The question was at which biaxial strain in the (100) plane the mean nearest-neighbour distance of Ca2SiO4 (I4/mmm) would reach 1.924 Å, within 0.002 Å, and we answered it with HSE06 calculations in the unnamed plane-wave code. Only the settings -1, 0, +1 and +2 % are admissible for the calculations.

To begin with we ran at +1 %, and the result was 1.952 Å. Since stretching a crystal usually moves its atoms apart, and our value was too high, we went to 0 % next. It came out at 1.940 Å. Going by a straight line through the two latest results, the target sat at roughly -1.3 %. The closest setting on offer was -1 %, which came out at 1.925 Å. This result was close enough to the target of 1.924 Å, and the search ended after three runs.